**Screening of crystals that contain platinum for a target shear modulus**

From a set of 13 crystals that contain platinum, a crystal with a shear modulus of 49 GPa, within 2 GPa, is to be found by successive MACE-MPA-0 calculations with MACE. The formation energy of each candidate, as known from earlier calculations, is listed in the following table.

```
candidate	formation energy (eV/atom)
Sr8Au5Pt3As8 (Amm2)	-0.9669
Fe2Ni4PdPt (Pm)	-0.1048
AlPtIrAs (Pmn2_1)	-0.5413
Fe2NiPtB4 (Pm)	-0.1323
Ni3PtGe4 (Pm)	-0.3425
Al8Cu2PtIr (C222)	-0.4733
ScNiPtSi2 (I4mm)	-0.7713
PtIrRuW (Pmm2)	-0.1673
Co2PtRuSi8 (P2/m)	-0.4255
SmNiPtSi2 (I4mm)	-0.8702
Fe6CoPt5 (P4/mmm)	-0.1920
Pd2Pt2SiGe3 (Pm)	-0.4998
TiAlCuPt (F-43m)	-0.7092
```

The choice of candidates is guided by earlier results for crystals that contain platinum, in which those with a higher formation energy mostly show a higher shear modulus. Fe2Ni4PdPt is calculated first and gives 91 GPa. A lower formation energy is sought next because the value is too high, and Co2PtRuSi8, with a formation energy of -0.4255 eV/atom, gives 33 GPa. Taking a straight line through the preceding two results, a formation energy near -0.3370 eV/atom is predicted. Among the remaining crystals, Ni3PtGe4 (-0.3425 eV/atom) is nearest and yields 49 GPa. With this value, the target of 49 GPa is reached, and this crystal was taken as the answer after three runs.